Target: a band gap of 0.671 eV for Au8SO3 (P-42m), within 0.008 eV. Parameter: biaxial strain in the (001) plane. Method: r2SCAN+rVV10 in VASP. All calculations used geometries relaxed beforehand with PBEsol. Settings other than -1.6, -0.8, 0, +0.8 and +1.6 % cannot be run.

A first calculation at 0 % yields 0.729 eV. As the value is too high and one run gives no direction, a second calculation is performed at +1.6 %, with the result 0.762 eV. The result moved away from the target. A run on the opposite side, at -0.8 %, yields 0.695 eV. The linear estimate is -1.66 %. The next run is therefore at -1.6 %, and it gives 0.653 eV. Of the available settings, -1.6 % and -0.8 % are neighbours whose results lie on either side of the target of 0.671 eV, both outside the tolerance. -1.6 % gives the closest value, 0.653 eV. The target would be reached at about -1.26 % on a straight line between the two results.